Target for NiPt4 (I4/m): a net spin moment per atom of 0.73 μB, within 0.01 μB. I vary the share of Ni replaced by Co and calculate each setting with r2SCAN in VASP 6.6.1. Runs are possible at 0, 33.3, 66.7 and 100 % only, so I have to work with those points.

First run at 33.3 %: 0.58 μB. This falls short of the target. I do not yet know the direction, so the second run is at 0 %. Result: 0.50 μB. Drawing a straight line through the last two results, I expect the target near 96 %. I run the closest setting, 100 %, and get 0.73 μB. That is inside the tolerance, and I need no further runs.